### Matching a set value of lattice parameter a in a screen of crystals of space group P4/m that contain oxygen

The search concerned 9 crystals of space group P4/m that contain oxygen. A lattice parameter a of 5.29 Å, with a tolerance of 0.02 Å, was to be found, and the candidates were calculated one at a time at the SevenNet-l3i5 level with SevenNet. Known values of the mean atomic mass for the candidates are listed as follows.

| candidate | mean atomic mass (u) |
|---|---|
| Li2NbBiO6 | 41.18 |
| Li2TaNbO6 | 38.37 |
| Sr2HfPbO6 | 65.69 |
| Li2TaPO6 | 32.18 |
| Sr2ZrHfO6 | 54.09 |
| Li2NbSbO6 | 32.45 |
| Sr2HfSnO6 | 56.84 |
| Sr4Ta2AlGaO12 | 50.05 |
| Na2TaNbO6 | 41.58 |

Since, for crystals of space group P4/m that contain oxygen, a higher mean atomic mass has mostly been accompanied by a larger lattice parameter a in earlier results, candidates are chosen with this in view. A first calculation for Sr2ZrHfO6 gave 5.81 Å. Since the last result was too high, a candidate with a lower mean atomic mass was taken. For Li2NbSbO6 (32.45 u), 5.42 Å was obtained. The value exceeds the target. Accordingly, Li2TaPO6, whose mean atomic mass is lower at 32.18 u, was calculated next and yielded 5.03 Å. The search was ended without a match. From the results obtained so far and the rule by which the search was guided, the mean atomic mass of the wanted crystal is expected to lie between 32.18 u and 32.45 u, but none of the untried candidates falls in that interval. The closest result was obtained for Li2NbSbO6, with 5.42 Å.